Runs with PBE in VASP determine at which strain along [0001] under uniaxial stress the volume per atom of Al2SbP (R3m) equals 24.837 Å³, within 0.020 Å³. Only the settings -3, -2, -1 and 0 % are available for runs.

We start at 0 % and obtain 25.270 Å³. The value so far is too high. Since stretching a crystal usually gives it more volume, the search moves to −1 %, which gives 25.126 Å³.

A straight line through the two latest results meets the target near −3.0 %, so the next run uses −3 % and returns 24.846 Å³. This lies within the tolerance of the target, so the search ends here.